At which biaxial strain in the (001) plane does the volume per atom of Sc5AlN6 (C2/m) come to 10.98 Å³, within 0.01 Å³? We answer this with PET-OMat-S calculations in UPET. Runs are available at -1.5, -1, -0.5 and 0 % and at no other setting.

The first run, at -1 %, gives 10.92 Å³.
With the value too low, the study turns to the side that the physics favours, because stretching a crystal usually gives it more volume. It runs -0.5 % and obtains 10.99 Å³.
This falls inside the tolerance, and no further run is needed.